Here the question is at what share of N replaced by C the lattice parameter a of ZrHfN2 (P-6m2) comes to 3.28 Å within 0.01 Å, and it is answered by PET-MAD-S 1.6 calculations run in UPET. Runs are restricted to 0, 16.7, 66.7, 83.3 and 100 %.

At 66.7 %, the initial value is 3.23 Å. A second run at 0 % is needed, since the first value lies below the target and says nothing about the direction. It returns 3.13 Å. That step led away from the target. On the other side, at 83.3 %, the value is 3.28 Å. This lies within the tolerance, so the search ends here.